Adjusting biaxial strain in the (100) plane to reach a set strain normal to the plane in TiO2 (I4_1/amd)

The question was which biaxial strain in the (100) plane gave TiO2 (I4_1/amd) a strain normal to the plane of -0.699 %, within 0.200 %. It was answered with calculations using CHGNet 0.3.0 in the chgnet package. Only the settings -1.6, -0.8, +0.8 and +1.6 % were available for the runs.

The search began at -0.8 %, which gave 0.854 %. The current value was too high, and a crystal that is stretched in a plane usually gets thinner across it. Accordingly, +0.8 % was chosen as the next setting. Its run gave -0.814 %. This value was accepted as within the tolerance, which ended the search.